Which share of Ta replaced by Nb sets the band gap of Ta2O5 (Pbam) to a given value

For Ta2O5 (Pbam), I searched for the share of Ta replaced by Nb that gives a band gap of 2.853 eV within 0.030 eV, using r2SCAN+rVV10 in VASP 6.6.1. The input structures are PBE-relaxed. There are no runs outside 0, 25, 50, 75 and 100 %, so intermediate settings cannot be checked.

First run, at 75 %: 2.942 eV.

Above the target, and one run cannot tell which way to move. At 50 %: 3.071 eV.

A straight line through the last two runs hits the target at about 92 %. The nearest available setting is 100 %, which gives 2.854 eV.

That is within the tolerance of the target, so the search stops here after three runs.